## Among crystals that contain sulfur, a crystal with a given transverse speed of sound

To find which of 14 crystals that contain sulfur reaches a transverse speed of sound of 3.1 km/s within 0.1 km/s, calculations with PET-OMat-S+D3(BJ) in UPET are made candidate by candidate. For every candidate the mean atomic mass is already known, as listed below.

| candidate | structure | mean atomic mass (u) |
|---|---|---|
| LuScB2S6 | R-3 | 43.4 |
| Cd4TeSe2S | P-42m | 95.9 |
| Cd5TeSeS3 | Imm2 | 86.5 |
| Cd3HgSe3S | R3m | 100.8 |
| CdHg2S3 | Cmc2_1 | 101.6 |
| YScB2S6 | R-3 | 34.8 |
| Zn3Cd3Te4S2 | Pm | 92.3 |
| Ca6SeS5 | P-62m | 40.0 |
| Hg3TeSeS | P3m1 | 140.1 |
| Zn6TeS5 | C2 | 56.7 |
| Mg2SeS | P-4m2 | 39.9 |
| LaScB2S6 | R-3 | 39.8 |
| Cd4TeS3 | P-4m2 | 84.2 |
| ScCd2CuS4 | I-42m | 57.7 |

For crystals that contain sulfur, earlier results indicate that the transverse speed of sound is mostly lower where the mean atomic mass is higher. The search uses this as a guide.

1. To begin with, Cd5TeSeS3 is calculated and yields 1.7 km/s.
2. Next, because the value is too low, comes YScB2S6, whose mean atomic mass of 34.8 u is lower. Its result is 3.1 km/s.

With 3.1 km/s, YScB2S6 meets the target, after two runs.